### Finding the biaxial strain in the (111) plane that gives ZnS (zinc blende) a chosen mean nearest-neighbour distance

The question is which biaxial strain in the (111) plane gives ZnS (zinc blende) a mean nearest-neighbour distance of 2.3220 Å, with a tolerance of 0.0005 Å. Runs with PBEsol in VASP settle it. Our calculations admit no settings other than -0.5, 0, +0.5 and +1 %.

We start the search at 0 %, which gives 2.3204 Å. So far the value is too low. Given that stretching a crystal usually moves its atoms apart, the search turns to +0.5 %, where the calculation yields 2.3222 Å. With this value inside the tolerance, the search stops. It takes two runs in all.